At which pressure does the band gap of GaInO3 (I4/mcm) reach 0.523 eV, within 0.006 eV? This question is answered by calculations with PBE in Quantum ESPRESSO 7.5. Only the settings 0, 3, 6, 9 and 12 GPa can be used in the calculations.

The run at 0 GPa serves as a starting point and gives 0.473 eV.

An extreme setting was tried first. Its result falls short of the target, which leaves settings on one side only. Next: 6 GPa, with 0.554 eV.

According to a straight line through the last two points, the target lies at roughly 3.7 GPa. At 3 GPa, the nearest available setting, the value is 0.523 eV.

The result falls within the tolerance, and the search stops after three runs.

For reference, the following table summarises every run in the sequence in which it was performed.

| pressure (GPa) | band gap (eV) |
|---|---|
| 0 | 0.473 |
| 6 | 0.554 |
| 3 | 0.523 |